Which of these 11 crystals of the CdI2 type has a maximum atomic spin moment of 1.66 μB, within 0.05 μB? We'll check them one by one, using PBE in FLEUR MaX-R8.1. Before these runs, the structures had already been relaxed, using PBEsol. First, the density of states near the Fermi level of each candidate. These come from earlier calculations.

```
candidate  DOS within 0.2 eV of the Fermi level (states/eV per atom)
CoCu2                                                           0.74
FeCo2                                                           1.03
Co2Ir                                                           1.29
Co2Cu                                                           0.71
Ni2Pt                                                           1.51
CoRu2                                                           1.37
FeMo2                                                           0.72
CoAg2                                                           0.82
Co2Ru                                                           1.40
CoIr2                                                           1.05
Fe2Ni                                                           1.24
```

Earlier results on crystals of the CdI2 type tell us something. Densities of states near the Fermi level and maximum atomic spin moments mostly move in opposite directions there. A higher density of states near the Fermi level points to a smaller maximum atomic spin moment. That guides the search. Let's begin with CoAg2. We get 1.77 μB. That's above the target. We go for a higher density of states near the Fermi level: FeCo2, with 1.03 states/eV per atom. Result: 2.36 μB. That's the wrong way for FeCo2, even though the rule of thumb said otherwise. So the density of states near the Fermi level isn't everything. The search goes on. With the value too high, the next choice is CoRu2, whose density of states near the Fermi level of 1.37 states/eV per atom is higher. The calculation gives 1.02 μB. A linear estimate from the last two results says: density of states near the Fermi level near 1.21 states/eV per atom. The nearest candidate left is Fe2Ni, with 1.24 states/eV per atom. Result: 2.45 μB. The straight line through the last two results hits the target near 1.31 states/eV per atom in density of states near the Fermi level. Of the crystals left, Co2Ir is nearest, with 1.29 states/eV per atom. It comes out at 1.68 μB. That matches 1.66 μB. This is the one. It took five runs.